# Choice of thickness of a film with (10-10) faces for a target band gap of AlN (wurtzite)

Target: a band gap of 2.779 eV for AlN (wurtzite), within 0.010 eV. The thickness of a film with (10-10) faces is varied, and each run is calculated with PBEsol in the unnamed code. Runs can be made at 8.1, 10.8, 13.5 and 16.2 Å and at no other settings.

We start at 13.5 Å and obtain 2.748 eV.

The result falls short of the target, but one run cannot show the direction. A second run, at 16.2 Å, yields 2.783 eV. The result is within tolerance, which ends the search after two runs.